Calculations with LDA in VASP are used to find, among 9 crystals that contain magnesium, a crystal whose transverse speed of sound equals 1.624 km/s to within 0.100 km/s. Only one candidate is calculated at a time.

The following table lists the mean nearest-neighbour distance of the candidates as determined in earlier calculations.

| candidate | structure | mean nearest-neighbour distance (Å) |
|---|---|---|
| MgZrAlIr | F-43m | 2.7516 |
| MgH2 | rutile | 1.9058 |
| MgHg | CsCl type | 2.9398 |
| MgRh | CsCl type | 2.6431 |
| CsKMgSe2 | P-4m2 | 2.9342 |
| Mg4Te3Se | P-43m | 2.6481 |
| MgTiO3 | R-3 | 1.8892 |
| MgZnSn2O6 | R3 | 2.0195 |
| MgCdGe | half-Heusler | 2.7338 |

Earlier results for crystals that contain magnesium show that those with a larger mean nearest-neighbour distance mostly have a lower transverse speed of sound. This was used to guide the choice of candidates.

For MgHg, the first candidate, the transverse speed of sound is calculated to be 1.279 km/s.

Since the value is too low, the search moves to a smaller mean nearest-neighbour distance. For MgCdGe, with 2.7338 Å, 2.052 km/s is obtained.

A linear estimate from the two most recent results points to a mean nearest-neighbour distance of about 2.8479 Å. The nearest remaining candidate is CsKMgSe2, with 2.9342 Å, for which 1.623 km/s is obtained.

This is within the tolerance of the target, 1.624 km/s, and this crystal is therefore identified as the one sought. The search ended after three runs.